## Locating the share of N replaced by C that sets the formation energy of Nb2N (P-31m)

We sought the share of N replaced by C at which the formation energy of Nb2N (P-31m) reaches -0.794 eV/atom, within 0.030 eV/atom, using optB88-vdW calculations in SIESTA. No setting other than 0, 33.3, 66.7 and 100 % is accessible to the calculations.

The starting point was 33.3 %, which gave -0.992 eV/atom.

The value was too low, but one run cannot show the direction. We therefore ran a second calculation at 100 % and obtained -0.572 eV/atom.

From the last two runs, a linear estimate puts the target at about 65 %. The run at the nearest setting, 66.7 %, yielded -0.782 eV/atom.

This meets the tolerance. In total, the search required three runs.

The table below lists all runs described above in the order in which they were performed.

| share replaced (%) | formation energy (eV/atom) |
|---|---|
| 33.3 | -0.992 |
| 100 | -0.572 |
| 66.7 | -0.782 |